Which of 12 crystals of three elements has a minimum direct gap of 0.7 eV, within 0.1 eV? I calculate the minimum direct gap with PBE in VASP, one candidate at a time. The table shows the formation energy of the candidates, taken from earlier calculations.

```json
[
  {"candidate": "Ca3ZnO4", "structure": "P-6m2", "formation energy (eV/atom)": -2.4639},
  {"candidate": "AlGaO3", "structure": "Cc", "formation energy (eV/atom)": -2.3643},
  {"candidate": "ScTaO4", "structure": "I-4m2", "formation energy (eV/atom)": -3.1994},
  {"candidate": "NaBiO2", "structure": "C2/c", "formation energy (eV/atom)": -1.3810},
  {"candidate": "YScO3", "structure": "R32", "formation energy (eV/atom)": -3.5175},
  {"candidate": "SnPbO3", "structure": "I4/m", "formation energy (eV/atom)": -1.3597},
  {"candidate": "Tl2PdCl4", "structure": "P4/mmm", "formation energy (eV/atom)": -0.8630},
  {"candidate": "TiSnO4", "structure": "P-4m2", "formation energy (eV/atom)": -2.2018},
  {"candidate": "Pb3Te2Se", "structure": "P-3m1", "formation energy (eV/atom)": -0.4596},
  {"candidate": "AlIn3N4", "structure": "C2/m", "formation energy (eV/atom)": 0.0431},
  {"candidate": "Zn2Ga2O5", "structure": "P6_3/mmc", "formation energy (eV/atom)": -1.6189},
  {"candidate": "LiRuN", "structure": "P6_3mc", "formation energy (eV/atom)": -0.1156}
]
```

Within crystals of three elements, the earlier data show that a higher formation energy usually means a smaller minimum direct gap. This guides which crystal I look at next.

1. I start with Zn2Ga2O5, whose minimum direct gap comes out as 1.0 eV.
2. Since the value is too high, I choose a crystal with a higher formation energy, namely SnPbO3 at -1.3597 eV/atom. Its result is 1.7 eV.
3. For SnPbO3 the result went against the rule of thumb and away from the target. This tells me that more than the formation energy matters, and I go on with the search. Since the value is too high, I choose a crystal with a higher formation energy, namely Pb3Te2Se at -0.4596 eV/atom. Its result is 0.7 eV.

This crystal meets the requirement, so no further candidates need to be checked.